### Screening crystals of space group Pm for a crystal with a given density

Which of 10 crystals of space group Pm has a density of 4.315 g/cm³, within 0.100 g/cm³? We calculate the density one candidate at a time with PBE in VASP.

Here are the candidates with their known mean atomic masses:

```
candidate,mean atomic mass (u)
BaSr7Zn4S12,58.20
MnZn2CdO4,45.26
SiGe3SnPbN8,48.85
Zr2As3S12N,44.77
HfNiIr2Si4,91.75
Zn2Hg2Te2SeS,112.27
Al2GaInSb2As2,78.98
In4Sb2AsP,101.09
AlInSbP,73.63
CsRbP2H4O8,25.77
```

The choice is guided by earlier results for crystals of space group Pm, where a higher mean atomic mass mostly went along with a higher density.

The first candidate is Al2GaInSb2As2, with a density of 4.644 g/cm³. That result is too high, so a crystal with a lower mean atomic mass comes next: AlInSbP, whose mean atomic mass is 73.63 u. It gives 4.363 g/cm³. This crystal meets the target, and the search ends after two runs.